For AlN (zinc blende), the surface energy is to be brought to 2.278 J/m², within 0.002 J/m², by varying the thickness of a film with (110) faces. Calculations with RPBE in SIESTA supply the values. Results can be obtained at 4.7, 7.8, 10.9 and 14 Å, but not at intermediate settings.

A first calculation at 4.7 Å yields 2.358 J/m². A value too high at the extreme setting leaves settings on one side only. Of these, 7.8 Å comes next. Its result is 2.279 J/m². This is within the tolerance, and the search ends.